## Screening crystals that contain cadmium by Debye temperature

One at a time, candidates from 15 crystals that contain cadmium are calculated with PET-MAD-S 1.6+D3(BJ) in UPET until one shows a Debye temperature of 190 K, within 6 K. The table below lists the mean nearest-neighbour distance of each candidate, taken from calculations made earlier.

```
candidate                  mean nearest-neighbour distance (Å)
MgCd4Te3Se2 (R3m)                                       2.6941
MgCdHgTe3 (C222)                                        2.7978
MgCd7Te2Se2S4 (Pm)                                      2.5725
Cd2SiGeAs4 (I-4)                                        2.4359
ZnCd2Te3 (Cmc2_1)                                       2.6931
La2CdNiO6 (R3)                                          2.0184
BaCd2SeC (P3m1)                                         2.5601
Cd4HgTe3Se2 (R3m)                                       2.7217
AlCdAgHgTe4 (I-4)                                       2.6913
Cd3Hg2Se2S3 (R3m)                                       2.5613
NaCdF3 (cubic perovskite)                               2.3440
Cd2TeS (P3m1)                                           2.6061
Zn2Cd2SeS3 (R3m)                                        2.4220
Cd2TeSe (P-4m2)                                         2.7027
CdGeAs2 (I-42d)                                         2.4848
```

The choice of candidates rests on earlier results for crystals that contain cadmium: in these, a larger mean nearest-neighbour distance usually comes with a lower Debye temperature.

First, Cd4HgTe3Se2 is calculated. Its Debye temperature comes out as 154 K. This is too low, so a crystal with a smaller mean nearest-neighbour distance comes next: Cd2TeS, with a mean nearest-neighbour distance of 2.6061 Å. It gives 177 K. The last two results, joined by a straight line, point to a mean nearest-neighbour distance of about 2.5408 Å. The next candidate is BaCd2SeC, whose mean nearest-neighbour distance of 2.5601 Å comes closest, and it gives 261 K. This is too high, so a crystal with a larger mean nearest-neighbour distance comes next: MgCd7Te2Se2S4, with a mean nearest-neighbour distance of 2.5725 Å. It gives 192 K. The result agrees with 190 K within the tolerance, which identifies this crystal as the one sought.